I look among 12 crystals that contain calcium for one with a band gap of 2.284 eV within 0.200 eV, calculating each candidate in turn with LDA in GPAW. All structures come from an earlier relaxation with PBEsol. Below, the candidates are listed with their known mean atomic mass.

| candidate | mean atomic mass (u) |
|---|---|
| Ca3SbP (Pmm2) | 54.59 |
| CaSO4 (Cmcm) | 22.69 |
| Ca2ZnMoO6 (I4/m) | 33.75 |
| CaLiAlF6 (P312) | 20.89 |
| Ca2Si2As3Br3 (Cm) | 60.08 |
| K2CaF4 (I4/mmm) | 27.75 |
| CaMg2As2 (P-3m1) | 47.71 |
| SrCaMg2O8 (P-1) | 25.36 |
| Ca2Ta2O7 (Fd-3m) | 50.37 |
| CaTa4Sn3O14 (R-3m) | 61.09 |
| NaCaSb (P4/nmm) | 61.61 |
| Ca2HN (P-3m1) | 23.79 |

For crystals that contain calcium, a higher mean atomic mass has mostly gone with a smaller band gap in earlier results, and this guided my choice. Ca2Si2As3Br3 comes first, and its band gap is 0.000 eV. The last result falls short, so I turn to Ca2Ta2O7, whose mean atomic mass of 50.37 u is lower. This gives 2.328 eV. This is the crystal I was looking for.